To find the share of N replaced by C at which the lattice parameter c of TaMoN2 (Pmm2) is 2.984 Å, within 0.004 Å, I ran a series of calculations with r2SCAN in the unnamed code. Runs are possible only at 0, 16.7, 66.7, 83.3 and 100 %, so that is the set of settings to choose from.

At 66.7 %, the first calculation came out at 2.949 Å. It was too low, and without a second point I had no idea which way to go, so I ran 83.3 % as well, giving 2.971 Å.

Drawing a straight line through the last two results puts the target at roughly 93 %. The closest setting I could use was 100 %, and there the result was 2.983 Å. Since this lies within the tolerance, the search was complete after three runs.

Here are all the runs I just described, in the order I made them:

```
share replaced (%),c (Å)
66.7,2.949
83.3,2.971
100,2.983
```